## Search over biaxial strain in the (0001) plane for a specified strain normal to the plane of SiO2 (P3_121)

The aim is to establish, by PBE calculations in CP2K, the biaxial strain in the (0001) plane at which the strain normal to the plane of SiO2 (P3_121) equals -0.42 % to within 0.06 %. The settings that can be calculated are -2.4, -1.2, +1.2 and +2.4 %. Values in between cannot be run.

At +1.2 % the result is -0.26 %. It is known that a crystal that is stretched in a plane usually gets thinner across it. As the present value is too high, the next run uses +2.4 %, which returns -0.46 %. The result is within tolerance of the target of -0.42 %, and the search closes here.